# Picking from crystals of three elements by formation energy

Search among 9 crystals of three elements for a formation energy of -1.2255 eV/atom, tolerance 0.0500 eV/atom. Each candidate run separately with PBEsol in SIESTA.

Below is the volume per atom for every candidate, taken from earlier calculations.

\begin{tabular}{lrr}
\hline
candidate & structure & volume per atom (Å³) \\
\hline
LiHSe & Pmc2\_1 & 17.932 \\
Cu3Au2Sn & C2 & 15.113 \\
CrWO6 & Pmma & 13.431 \\
SnSe2O6 & Pa-3 & 15.550 \\
RuWSi2 & Heusler & 13.197 \\
MgSnP2 & Ima2 & 21.093 \\
CuAuSn2 & P-3m1 & 20.586 \\
GaAlN2 & Cm & 11.014 \\
Ti2InN3 & P-3m1 & 10.528 \\
\hline
\end{tabular}

We pick using a trend seen before in crystals of three elements. Those with a larger volume per atom mostly have a higher formation energy. The trend is not assumed beyond crystals of three elements.

Started with Ti2InN3. Got -1.3120 eV/atom. Under target, so larger volume per atom next. Candidate GaAlN2, volume per atom 11.014 Å³. Result: -1.1915 eV/atom. That matches the target of -1.2255 eV/atom. This is the crystal we looked for.